**Finding the biaxial strain in the (11-20) plane that gives GaN (wurtzite) a chosen in-plane stress**

The target is an in-plane stress of −9.598 GPa for GaN (wurtzite), with a tolerance of 1.000 GPa. We vary the biaxial strain in the (11-20) plane and calculate each setting with Stillinger-Weber in LAMMPS 22 Jul 2025. Only the settings -3, -1.5, +1.5 and +3 % can be computed, and the search is restricted to these values.

At −1.5 %, the first calculation gives −5.877 GPa.

The result so far is too high, and more stretching needs more tensile stress. On that basis the search continues with −3 %, which returns −12.002 GPa. Neither −3 % nor −1.5 % gives a result within the tolerance, although the target of −9.598 GPa lies between them and they are adjacent among the available settings. The closer of the two is −3 %, with −12.002 GPa. Drawing a straight line between their results gives an estimate of about −2.4 % for the target.